A crystal with a formation energy of −0.231 eV/atom within 0.050 eV/atom is sought among 9 crystals of space group I-42d. The calculations, performed one candidate at a time, employ LDA in SIESTA. Earlier calculations provide the mean nearest-neighbour distance for every candidate, as summarised in the following table.

| candidate | mean nearest-neighbour distance (Å) |
|---|---|
| AlAgTe2 | 2.6399 |
| InAgSe2 | 2.5972 |
| InAgS2 | 2.4745 |
| Si3Sn | 2.5498 |
| Mg2TeS | 2.5302 |
| NaAlSe2 | 2.4956 |
| NaBO2 | 1.6727 |
| NaAlS2 | 2.3708 |
| AlAuTe2 | 2.6430 |

As earlier results for crystals of space group I-42d show, candidates whose mean nearest-neighbour distance is larger usually have a formation energy that is higher as well. The search is steered by this trend. The search starts with Mg2TeS, which gives −1.197 eV/atom. The result being too low, the search proceeds to AlAuTe2, whose mean nearest-neighbour distance of 2.6430 Å is larger. It returns −0.128 eV/atom. A linear estimate places the target at a mean nearest-neighbour distance of about 2.6321 Å. Among the candidates still available, AlAgTe2 (2.6399 Å) lies nearest and returns −0.238 eV/atom. The target is reached by AlAgTe2, which gives −0.238 eV/atom, after three runs in total.